Which of the single layers that contain iodine has the desired electron affinity?

Calculations with PBE in Quantum ESPRESSO 7.5 are used to identify which of 9 single layers that contain iodine reaches an electron affinity of 2.472 eV, within 0.090 eV, by taking the candidates one at a time. The structures used here were not relaxed with the same method but had been relaxed beforehand with PBEsol. Earlier calculations give the band gap of each candidate, and these values are listed in the table below.

| candidate | band gap (eV) |
|---|---|
| KI | 4.13 |
| RbI | 4.02 |
| CdI2 | 2.52 |
| GeSnPI | 1.06 |
| TlI | 2.60 |
| Ge2IBr3 | 2.08 |
| PbI2 | 2.54 |
| GeI2 | 2.09 |
| SnI2 | 2.02 |

Among single layers that contain iodine, a larger band gap has mostly gone together with a smaller electron affinity in earlier results, and the search uses this to decide which candidate to try.

Our first calculation is for PbI2, and it returns an electron affinity of 3.741 eV. Since the value lies above the target, we turn to a crystal with a larger band gap, namely RbI with 4.02 eV, and obtain 1.600 eV. The result falls short of the target. We therefore choose TlI, with its smaller band gap of 2.60 eV, and the calculation gives 2.455 eV. This crystal is therefore the one the search was looking for.